The question addressed here is what biaxial strain in the (001) plane gives Zr2HfTiO8 (Immm) a band gap of 2.47 eV, allowing a deviation of 0.01 eV. It is answered by calculations with PBEsol in SIESTA. The available settings are limited to -1.6, -0.8, 0, +0.8 and +1.6 %.

At 0 %, the initial calculation yields 2.51 eV.

Being above the target, the first value does not by itself indicate how to proceed, so -1.6 % is tried next and gives 2.59 eV.

A linear estimate from the last two results places the target near +0.80 %, so the next run is made at +0.8 %, yielding 2.47 eV.

This result is close enough to the target, within the stated tolerance, and the search ends at this point.